Problem: at which share of Si replaced by Sn does the formation energy of Si3N4 (P6_3/m) reach -1.14 eV/atom, within 0.07 eV/atom? Calculations with MACE-MPA-0 in MACE answer this. The set of settings for which results can be obtained is limited to 0, 16.7, 50, 83.3 and 100 %.

Starting at 83.3 % gives 0.06 eV/atom.

The value is too high, and the direction is not yet known. A second run at 16.7 % gives -0.85 eV/atom.

Not yet far enough. Continuing to 0 % yields -1.17 eV/atom.

The result lies within the tolerance, and the search stops here, after three runs.